**A crystal with a target net spin moment per atom among films that contain zirconium**

The aim is to find which of 10 films that contain zirconium has a net spin moment per atom of 0.9 μB, within 0.1 μB. The net spin moment per atom is calculated for one candidate at a time, with r2SCAN in the unnamed plane-wave code.

The candidates are listed below together with their density of states near the Fermi level. Each value is taken from earlier calculations.

```
candidate,crystal structure,film,DOS within 0.2 eV of the Fermi level (states/eV per atom)
Zr2Ti3V10C10(11-20),–,"7 Å, Zr at the surface",0.4
Zr2TiVSi4(100),–,"8 Å, V at the surface",0.5
GdZrPt6(111),–,"9 Å, Zr at the surface",0.8
ZrTiCu(001),–,"11 Å, Ti at the surface",0.9
Zr3VW2C6(11-20),–,"9 Å, V at the surface",0.3
Zr2MoN3(10-10),–,"8 Å, Mo at the surface",0.3
Zr3MnCo2B3C3(100),–,"10 Å, Mn at the surface",0.4
Zr2VN3(10-10),–,"8 Å, V at the surface",0.3
ZrFe6Ge4(0001),R-3m,19.7 Å,0.5
Zr3FeCo2B3C3(100),–,"10 Å, Fe at the surface",0.4
```

The choice of candidates rests on earlier results for films that contain zirconium. In these, the net spin moment per atom is mostly larger where the density of states near the Fermi level is higher.

The first candidate is Zr2Ti3V10C10(11-20). Its net spin moment per atom comes out as 0.2 μB. Being below the target, this calls for a candidate with a higher density of states near the Fermi level. GdZrPt6(111), at 0.8 states/eV per atom, gives 0.9 μB. The target was 0.9 μB, and this result lies within the tolerance. This crystal is therefore the one that was sought.